The target is a strain normal to the plane of -1.038 % for ZrHfSe4 (Pc), to within 0.100 %. Runs with PBE in GPAW 26.7.0 at different values of the biaxial strain in the (010) plane are used to locate it. The available settings for this search are -2, -1, +1 and +2 %, so the answer has to be taken from these alone.

Starting at -2 %, we obtain 1.349 %. With the value too high, the choice of the next setting follows from the fact that a crystal that is stretched in a plane usually gets thinner across it. Accordingly, -1 % is tried next, and it yields 0.663 %. The direction was right and the step too short. A run further on, at +2 %, gives -1.270 %. The target lies between the results at -1 % and +2 %, so the next run is at +1 %, between them. It gives -0.643 %. The search ends without a setting inside the tolerance. The target of -1.038 % falls between the results for +1 % and +2 %, which are adjacent among the available settings, yet both miss it. +2 % comes closest, with -1.270 %. Interpolating linearly between the two gives an estimate of about +1.6 %.